# Which biaxial strain in the (001) plane gives Cs4TiSnCl12 (P4/mmm) the wanted volume per atom

I looked for the biaxial strain in the (001) plane at which the volume per atom of Cs4TiSnCl12 (P4/mmm) comes to 29.856 Å³, within 0.020 Å³, using PBEsol in VASP 6.6.1. Settings other than -0.5, 0, +0.5 and +1 % cannot be run.

Run one, at 0 %: 30.005 Å³. The value so far is too high. Since stretching a crystal usually gives it more volume, the next run was −0.5 %, which gave 29.850 Å³. This meets the target of 29.856 Å³ within the tolerance, and the search stops after two runs. By interpolation, the exact target of 29.856 Å³ lies at about −0.481 %.